Which biaxial strain in the (11-20) plane gives In5P3N2 (R3m) a volume per atom of 20.941 Å³, within 0.040 Å³? To find out, we ran r2SCAN calculations in the unnamed plane-wave code at several settings. The available settings for this search are -3, -2, -1 and 0 %, so the answer has to be taken from these alone.

At -1 %, the starting point, the result is 21.213 Å³.

Because stretching a crystal usually gives it more volume, a result that is too high tells us which side of the range to try next. We therefore choose -2 % and obtain 20.967 Å³.

Since this matches the target of 20.941 Å³ within the tolerance, no further runs are needed.